Finding the biaxial strain in the (0001) plane that gives AlGa2AsP2 (P3m1) a chosen mean nearest-neighbour distance

Calculations with PBE in the unnamed code are used to answer one question: at which biaxial strain in the (0001) plane does AlGa2AsP2 (P3m1) reach a mean nearest-neighbour distance of 2.3760 Å, within 0.0020 Å? Runs can only be made at -3.6, -2.4, -1.2 and 0 %.

A first calculation at −1.2 % gives 2.3910 Å. Here the result is too high. Since stretching a crystal usually moves its atoms apart, we can tell where to look rather than guess. The next run uses −3.6 %, and it yields 2.3608 Å. Drawing a straight line through the last two results, we expect the target near −2.4 %. We run at −2.4 %, the closest setting available, and obtain 2.3760 Å. That value is near enough to the target, so we stop after three runs.